Which of these 9 films that contain gallium has an ionisation energy of 4.893 eV, within 0.050 eV? We'll check them one by one, using HSE06 in VASP 6.6.1. Structures first, then these numbers. The structures were relaxed with r2SCAN. Each candidate has a known band gap from earlier calculations. They are listed below.

| candidate | crystal structure | film | band gap (eV) |
|---|---|---|---|
| GaInS3(110) | C2/m | 11.0 Å | 1.09 |
| Ga2AgAsSe2(100) | I-4m2 | 8.0 Å | 0.41 |
| Al4GaSb2As3(11-20) | R3m | 8.3 Å | 1.54 |
| GaSb(110) | zinc blende | 8.8 Å | 1.20 |
| AlGa4Sb2As3(11-20) | R3m | 8.3 Å | 1.48 |
| Al2Ga3Sb5(100) | Imm2 | 4.3 Å | 1.80 |
| ScAl2GaO6(10-10) | P-3m1 | 5.4 Å | 3.87 |
| Ga2InSb3(100) | I-4m2 | 6.6 Å | 0.60 |
| GaIn2Sb3(100) | Imm2 | 4.5 Å | 1.66 |

In films that contain gallium, earlier results link the two. A larger band gap mostly means a higher ionisation energy. We let that steer the choice.

Start with GaInS3(110). It comes out at 6.173 eV.

Above target. Next is Ga2AgAsSe2(100), whose band gap is smaller, at 0.41 eV. We get 4.788 eV.

A linear estimate from the last two results says: band gap near 0.46 eV. The nearest candidate left is Ga2InSb3(100), with 0.60 eV. Result: 4.918 eV.

That matches 4.893 eV. This is the one. It took three runs.